The question addressed by these PET-OMAD-S calculations in UPET 0.3.1 is at which share of Sc replaced by Al the lattice parameter c of Sc5InN6 (C2/m) equals 5.165 Å, within a tolerance of 0.020 Å. Runs can be performed at 0, 20, 60, 80 and 100 %, and at no settings in between.

The first run, at 60 %, gives 5.338 Å.

The first value lies above the target, but with only one point the direction is unclear. A second run at 100 % gives 5.106 Å.

The target lies between the results at 60 % and 100 %, so the next run is at 80 %, between the two. It gives 5.228 Å.

Both neighbouring settings, 80 % and 100 %, miss the tolerance, although the target of 5.165 Å lies between their results. The search therefore reports 100 % as the closest, with 5.106 Å. Interpolating linearly between the two results gives an estimate of about 90 %.

The following table gathers every run from the preceding description, in chronological order.

```
share replaced (%)  c (Å)
60                  5.338
100                 5.106
80                  5.228
```